On locating a prescribed formation energy among crystals of space group I-4m2 that contain nitrogen

The aim is to identify, among 8 crystals of space group I-4m2 that contain nitrogen, one with a formation energy of −1.504 eV/atom within 0.050 eV/atom. The candidates are calculated one after the other with PET-MAD-S 1.6 in UPET. Earlier calculations provide the volume per atom for every candidate. These values are collected in the following table.

| candidate | volume per atom (Å³) |
|---|---|
| Nb4CN2 | 12.25 |
| Au4NCl | 18.53 |
| HfTi2MoN4 | 10.19 |
| Y2AlInN4 | 12.77 |
| MgCuNCl | 13.36 |
| Ga5AsN4 | 13.18 |
| ZrHfNb2N4 | 11.36 |
| Sc2AlInN4 | 10.97 |

Earlier results for crystals of space group I-4m2 that contain nitrogen show that those with a larger volume per atom mostly have a higher formation energy. This is used to guide the choice of candidates.

As the first candidate, Y2AlInN4 is taken. Its formation energy comes out as −1.179 eV/atom.

A crystal with a smaller volume per atom is needed because the last value is too high. The choice falls on ZrHfNb2N4 (volume per atom 11.36 Å³), which gives −1.539 eV/atom.

With this, the crystal that was sought has been found.